I tried to determine the pressure at which Ta2C (CdI2 type) reaches a c-axis product of resistivity and mean free path of 19.711 ×10⁻¹⁶ Ω m², allowing a deviation of 0.020 ×10⁻¹⁶ Ω m². All runs were done with PBE in VASP. Only 0, 5, 10, 15 and 20 GPa could be used as settings in my runs.

The first calculation was at 0 GPa, and the result was 19.920 ×10⁻¹⁶ Ω m². I began with the extreme setting, but the value it gave was too high. All remaining settings lay on one side of it. With 10 GPa I obtained 19.503 ×10⁻¹⁶ Ω m².

From a linear estimate based on the last two runs, the target should be at about 5.0 GPa. I ran the closest available setting, 5 GPa, and got 19.723 ×10⁻¹⁶ Ω m². Since this lies within the tolerance, I took it as the final result and stopped.